In this section I look among 15 films with (100) faces for one whose work function is 4.781 eV, to within 0.040 eV. Each candidate was calculated in turn with LDA, using GPAW 26.7.0. I begin with the mean nearest-neighbour distance of the candidates, known from earlier calculations and given in the table below.

```json
[
  {"candidate": "ZrHfAs4(100)", "crystal structure": "Pmn2_1", "film": "3.6 Å", "mean nearest-neighbour distance (Å)": 2.54},
  {"candidate": "Si2Ge2SnC(100)", "crystal structure": "Imm2", "film": "7.5 Å", "mean nearest-neighbour distance (Å)": 2.06},
  {"candidate": "NiPtGe2(100)", "crystal structure": "Pmn2_1", "film": "7.1 Å", "mean nearest-neighbour distance (Å)": 2.36},
  {"candidate": "CdGeTe2(100)", "crystal structure": "–", "film": "12 Å, Cd at the surface", "mean nearest-neighbour distance (Å)": 2.85},
  {"candidate": "Si3Ge2C(100)", "crystal structure": "I-4m2", "film": "7.2 Å", "mean nearest-neighbour distance (Å)": 2.12},
  {"candidate": "Nb2AsP(100)", "crystal structure": "Imm2", "film": "10.0 Å", "mean nearest-neighbour distance (Å)": 2.47},
  {"candidate": "PtGe(100)", "crystal structure": "Pnma", "film": "5.7 Å", "mean nearest-neighbour distance (Å)": 2.45},
  {"candidate": "Na2ZnAlSi2(100)", "crystal structure": "–", "film": "8 Å, Zn at the surface", "mean nearest-neighbour distance (Å)": 2.64},
  {"candidate": "Al5In2(100)", "crystal structure": "C2/m", "film": "13.4 Å", "mean nearest-neighbour distance (Å)": 2.79},
  {"candidate": "K2NiAs2(100)", "crystal structure": "Cmcm", "film": "9.6 Å", "mean nearest-neighbour distance (Å)": 2.65},
  {"candidate": "NiAs2(100)", "crystal structure": "Pnnm", "film": "7.0 Å", "mean nearest-neighbour distance (Å)": 2.25},
  {"candidate": "TiBrCl(100)", "crystal structure": "P4/nmm", "film": "8.8 Å", "mean nearest-neighbour distance (Å)": 2.48},
  {"candidate": "WMoSi4(100)", "crystal structure": "C2/m", "film": "7.8 Å", "mean nearest-neighbour distance (Å)": 2.51},
  {"candidate": "TiNbO4(100)", "crystal structure": "Cmmm", "film": "9.9 Å", "mean nearest-neighbour distance (Å)": 1.90},
  {"candidate": "PdSe2(100)", "crystal structure": "Pa-3", "film": "9.3 Å", "mean nearest-neighbour distance (Å)": 2.44}
]
```

In earlier results for films with (100) faces, the mean nearest-neighbour distance and the work function have mostly moved in opposite directions, a larger mean nearest-neighbour distance going with a smaller work function. I follow this trend in picking the next candidate.

A first calculation, for WMoSi4(100), gives 4.601 eV. The result is below the target. Moving to a smaller mean nearest-neighbour distance, I took PdSe2(100), at 2.44 Å, which gives 4.982 eV. The straight line through the previous two points meets the target at a mean nearest-neighbour distance near 2.48 Å. I chose TiBrCl(100), at 2.48 Å, as the nearest remaining candidate and found 4.520 eV. As the value is too low, I went on to PtGe(100), whose mean nearest-neighbour distance of 2.45 Å is smaller. The calculation gives 5.230 eV. Since the value exceeds the target, the next candidate should have a larger mean nearest-neighbour distance. I chose Nb2AsP(100) (2.47 Å) and obtained 4.808 eV. This crystal is the one sought, and five runs were enough to find it.